For Mn2CoNi (Pmmm), the biaxial strain in the (001) plane is sought at which the in-plane stress equals 4.44 GPa to within 0.90 GPa. The in-plane stress is calculated with PBEsol using VASP. The accessible settings are limited to -2, -1, +1 and +2 %, and the answer is therefore confined to these values.

The initial run at +2 % returned 8.71 GPa. Since the value so far is too high and more stretching needs more tensile stress, the search continued with +1 %. This run gave 4.53 GPa. The target is thus met within the tolerance, and the search concludes.